Which of 12 crystals that contain gallium has a volume per atom of 16.344 Å³, within 0.700 Å³? We calculate the volume per atom candidate by candidate with LAK in VASP.

For each candidate we already know the mean atomic mass, given below:

```
candidate     structure  mean atomic mass (u)
Sc2AlGaO6            R3                    28
GaBAs2            P-4m2                    58
ScAl2GaO6         P-3m1                    26
GaBP2             P-4m2                    36
AlGaIn4As2P4         Cm                    69
GaAlN2            P-4m2                    31
Ga4SbP3            Amm2                    62
Al3GaAs2P2           Pm                    45
YScGaN3            Imm2                    41
AlGaIn4As6           Cm                    84
GaInAs2           P-4m2                    84
AlGaAsN            P3m1                    46
```

For crystals that contain gallium, earlier results link a higher mean atomic mass with a larger volume per atom in most cases. The next choice relies on this. For GaInAs2, the first candidate, we obtain a volume per atom of 26.872 Å³. Since the result is too high, we go to a lower mean atomic mass: AlGaAsN, at 46 u, gives 16.622 Å³. The result lies within the tolerance. We take this crystal as the answer and end the search.